This search targets a volume per atom of 12.384 Å³, within 0.030 Å³, for W3Mo3B2P2 (Amm2), varying the biaxial strain in the (001) plane. All runs use PBEsol in VASP. Runs can be performed at -2, -1, 0, +1 and +2 %, and at no other setting.

A first calculation at 0 % gives 12.646 Å³.

It is known that stretching a crystal usually gives it more volume. As the value was too high, the search moved to -2 %, and the result was 12.367 Å³.

The result agrees with the target of 12.384 Å³ within the tolerance, so no further runs were made.

By interpolation between the runs, the value 12.384 Å³ corresponds to about -1.88 %.